# Searching crystals that contain aluminium for a target band gap

This search targets a band gap of 1.608 eV (within 0.100 eV) among 11 crystals that contain aluminium. I calculate candidates one by one with HSE06+D3(BJ) in VASP 6.6.1. The structures used here had been relaxed beforehand with PBEsol, a different method. The following table lists the mean atomic mass of all candidates, which is known beforehand.

| candidate | structure | mean atomic mass (u) |
|---|---|---|
| AlH3 | Pnnm | 7.5 |
| AlGa3P4 | P-43m | 45.0 |
| GaAlP2 | P-4m2 | 39.7 |
| Al2GaIn2As2P3 | Pm | 59.6 |
| Al3SbAs4 | P-43m | 62.8 |
| Al2GaAs3 | Cc | 58.1 |
| AlIn2SbN2 | P3m1 | 67.7 |
| Al2GaAs2P | Imm2 | 50.8 |
| AlAs | wurtzite | 51.0 |
| AlIn2As3 | P-3m1 | 80.2 |
| Al3InSbAs3 | Ima2 | 67.8 |

For crystals that contain aluminium, earlier results indicate that the band gap is mostly smaller where the mean atomic mass is higher. This guides my choice.

A first calculation for Al3SbAs4 yields 0.000 eV.

Too low. A crystal with a lower mean atomic mass comes next, namely GaAlP2 at 39.7 u, which gives 2.277 eV.

A straight line through the last two results puts the target at a mean atomic mass of about 46.5 u. Of the remaining candidates, AlGa3P4 (45.0 u) comes closest and gives 2.273 eV.

With the result above the target, I move to Al2GaAs3, whose mean atomic mass of 58.1 u is higher. The calculation gives 2.120 eV.

The result exceeds the target. I therefore choose Al2GaIn2As2P3, whose mean atomic mass is higher at 59.6 u, and obtain 1.548 eV.

This crystal matches the target of 1.608 eV within the tolerance, so it is the one I was looking for. The search took five runs.